We search 11 crystals of space group R-3m that contain molybdenum for a formation energy of 0.31 eV/atom, within 0.06 eV/atom. Each candidate is calculated in turn with PBEsol in VASP 6.6.1. We already know the mean atomic mass of every candidate. The values are listed here.

```
candidate    mean atomic mass (u)
NbMo3                        95.2
Cs4MoPbCl12                  70.0
TiMoN2                       43.0
RuMoN2                       56.3
Zr2Nb2MoC5                   52.4
Ti3Mo2N5                     40.6
Ti3Mo2                       67.1
Hf2Mo3C5                     70.5
Ga2Fe3Mo3                    74.4
NbMo                         94.4
NbMo4                        95.3
```

Among crystals of space group R-3m that contain molybdenum, earlier results link a higher mean atomic mass to a higher formation energy in most cases. This guides the search.

First comes TiMoN2. Its result is −1.16 eV/atom. This is too low. So a crystal with a higher mean atomic mass is next: NbMo, with a mean atomic mass of 94.4 u. It gives 0.27 eV/atom. This meets the target of 0.31 eV/atom, so the search ends here.